## A crystal with a chosen bulk modulus from among crystals of four elements

This search covers 14 crystals of four elements and targets a bulk modulus of 158 GPa within 7 GPa. The bulk modulus is calculated for each candidate in turn, with LDA in the unnamed plane-wave code.

For each candidate, the volume per atom is already known from earlier calculations:

```
candidate            volume per atom (Å³)
AlGa3SbP3 (Pmm2)                   21.566
Cs2GeI5Br (I4mm)                   36.658
Li3PSe3S (Cm)                      20.566
Cd6TeSe3S2 (P3m1)                  26.886
AlGa3SbAs3 (Pmm2)                  23.475
HfSnPb2O6 (C2/m)                   13.230
ZrTi2VSi4 (Pmmm)                   14.244
MgZnIn4O8 (F-43m)                  12.341
Mg8SiGe2Sn (I4/mmm)                21.602
Cu3Au4PdSn4 (C2/m)                 17.424
GeSnSeS3 (C2/m)                    21.322
MgZnAl4O8 (F-43m)                   9.192
La2MnRuO6 (Fm-3m)                  11.264
SiGe3N4O2 (P1)                     13.043
```

We are guided by a trend from earlier results for crystals of four elements: a larger volume per atom mostly comes with a lower bulk modulus.

Starting with La2MnRuO6, we obtain a bulk modulus of 215 GPa.

To bring the value down, the search moves to a larger volume per atom and takes Cu3Au4PdSn4 (17.424 Å³), which gives 126 GPa.

Fitting a straight line to the last two results gives a volume per atom near 15.209 Å³. Running ZrTi2VSi4, at 14.244 Å³, yields 152 GPa.

This crystal is the one we were looking for, and the search ends here after three runs.